For LuPO4 (I4_1/amd), I searched for the pressure that gives a Debye temperature of 502.32 K within 0.60 K, using calculations with PBEsol in VASP 6.6.1. Only 0, 3, 6 and 12 GPa could be used as settings in my runs.

For a starting point I chose 6 GPa. This gave 500.60 K. The value was below the target, but with only one run I did not know in which direction to change the setting. I therefore tried 12 GPa next and got 502.44 K. Since this lies within the tolerance, I took it as the final result and stopped.